Task: find which of 10 crystals that contain lutetium has a mean nearest-neighbour distance of 1.8718 Å, within 0.0400 Å. The mean nearest-neighbour distance is calculated for one candidate at a time, with HSE06 in the unnamed plane-wave code.

The mean atomic mass of each candidate is already known:

| candidate | structure | mean atomic mass (u) |
|---|---|---|
| LuScTa2O8 | I-4m2 | 59 |
| LuVO4 | I4_1/a | 48 |
| LuScNb2O8 | I-4m2 | 44 |
| LaLuO3 | Pnma | 72 |
| Lu2SnTe | I-42d | 149 |
| LuWO4 | Cmmm | 70 |
| Lu2Si2O7 | C2/m | 47 |
| Lu4GeSnTe2 | I-4 | 143 |
| LuTaO4 | Cmc2_1 | 70 |
| LuScV2O8 | I-4m2 | 37 |

The choice follows a trend seen in earlier results. For crystals that contain lutetium, those with a higher mean atomic mass mostly have a larger mean nearest-neighbour distance.

LuVO4 is calculated first and gives 1.8102 Å.

Too low, so we look for a higher mean atomic mass. LuScTa2O8 has 59 u. It gives 1.8927 Å.

The target was 1.8718 Å. This crystal meets it, so the search stops.